**Targeting a given bulk modulus within crystals that contain potassium**

Among 8 crystals that contain potassium, we seek one whose bulk modulus is 57.18 GPa within 2.00 GPa, calculating candidates one by one with PBEsol+D3 in SIESTA.

Earlier calculations give the mean nearest-neighbour distance of each candidate, listed in the table below.

```
candidate          structure  mean nearest-neighbour distance (Å)
KBiO3                    R-3                               2.2434
K2BiSbO6                  R3                               2.1687
CsKAgSbCl6             F-43m                               2.8103
KH                 rock salt                               2.7843
K3NaH4                 Pm-3m                               2.7060
KNa3H4                 Pm-3m                               2.5107
KPbF3       cubic perovskite                               2.5625
KNaH2                 P4/mmm                               2.6159
```

Among crystals that contain potassium, a larger mean nearest-neighbour distance mostly goes with a lower bulk modulus, according to earlier results. The search uses this trend to pick the next candidate.

The first candidate is KNa3H4, with a bulk modulus of 19.48 GPa.

Since the result falls short of the target, the next choice is K2BiSbO6, whose mean nearest-neighbour distance of 2.1687 Å is smaller. It yields 64.31 GPa.

Following a straight line through the two latest results, the target lies at a mean nearest-neighbour distance near 2.2231 Å, so KBiO3 (2.2434 Å), the nearest remaining candidate, is tried and gives 58.12 GPa.

The search therefore ends here, with this crystal as the one sought.